**Biaxial strain in the (0001) plane and the strain normal to the plane of In2AsP (R3m)**

We search for the biaxial strain in the (0001) plane that brings the strain normal to the plane of In2AsP (R3m) to -2.7 % within 0.3 %, using GFN1-xTB in tblite 0.8.0. The setup permits calculations at -3, -1.5, +1.5 and +3 % and at no other settings.

At -3 %, the first run yields 2.7 %.

The current result is too high, and a crystal that is stretched in a plane usually gets thinner across it. The search therefore tries +1.5 % next and obtains -1.3 %.

From the last two runs, a linear estimate gives about +3.1 %. The closest setting is +3 %, and it gives -2.6 %.

This is close enough to -2.7 % to meet the tolerance, so no further runs follow.